Calculations with SevenNet-l3i5 in SevenNet 0.13.0 are used to determine the biaxial strain in the (010) plane at which the maximum zone-centre phonon frequency without LO shift of Si3Sn (Fmm2) equals 457.41 cm⁻¹, within 2.00 cm⁻¹. Calculations are available only at the following settings: -1.5, -0.75, 0, +0.75 and +1.5 %.

A first calculation at +0.75 % gives 421.12 cm⁻¹.

Being too low, and with the direction not yet known from one run, the result calls for a second run at +1.5 %. This gives 409.84 cm⁻¹.

A straight line through the last two runs reaches the target at about -1.66 %. The nearest available setting is -1.5 %, which gives 456.77 cm⁻¹.

The result agrees with the target of 457.41 cm⁻¹ within the tolerance, so no further runs were made.